The question is which biaxial strain in the (001) plane brings the maximum zone-centre phonon frequency without LO shift of ZrRu (CsCl type) to 164.04 cm⁻¹, within 2.00 cm⁻¹. Calculations with PET-OMAD-S in UPET 0.3.1 answer it. Runs are possible only at -2.4, -1.2, 0, +1.2 and +2.4 %.

The first run, at 0 %, gives 180.66 cm⁻¹. The result lies above the target. With one point, the trend is unknown. The next run, at -2.4 %, gives 195.32 cm⁻¹.

A straight line through the last two runs reaches the target near +2.7 %. The nearest available setting is +2.4 %. It gives 164.91 cm⁻¹. This is within the tolerance. The search ends.

For reference, each run from the steps above is listed here in sequence.

| strain (%) | max. phonon at Γ, no LO shift (cm⁻¹) |
|---|---|
| 0 | 180.66 |
| -2.4 | 195.32 |
| 2.4 | 164.91 |